**Which of the crystals of space group Cm has the band gap we want**

Among 15 crystals of space group Cm, I searched for one with a band gap of 0.4 eV, within 0.1 eV. The calculations used TASK in GPAW 26.7.0, one candidate per run. The structures were not relaxed with the method used here. That step was done with r2SCAN. For all candidates, the mean atomic mass is known beforehand:

```
candidate,mean atomic mass (u)
Ge3C5,35
MgSiO3,20
Mg2InCuSe4,68
Ge2Sb2S5,61
ZrSi2Ge4SnO16,34
Ga2AsP,61
MnCdTe2,106
MnCdSe2,81
Ge2Sb2Se5,87
Al5Ga3As8,59
Hg2SeS,128
Al3Ga5As8,64
Ti4Pb2ClO9F,47
GeSnC2,54
SnPb5Se3S3,124
```

Earlier results for crystals of space group Cm show that those with a higher mean atomic mass mostly have a smaller band gap. I used that to choose among the candidates.

The first candidate is Mg2InCuSe4. Its band gap comes out as 0.6 eV. The value is too high. Next came Ge2Sb2Se5, with a higher mean atomic mass of 87 u. That gives 0.3 eV. So this is the crystal that meets 0.4 eV.